For In2SeS (Pmn2_1), I'm looking for the biaxial strain in the (001) plane that gives an effective hole mass of 0.621 mₑ ± 0.010 mₑ, using r2SCAN in VASP 6.6.1. The settings we could run are -1.6, -0.8, 0, +0.8 and +1.6 %. Nothing in between was computed.

The first calculation, at 0 %, gives 0.574 mₑ.

The value is below the target, but one run says nothing about the slope. A second run at -0.8 % gives 0.518 mₑ.

A linear estimate gives about +0.67 %. The closest available setting is +0.8 %, with 0.622 mₑ.

That is within the tolerance, so the search stops here.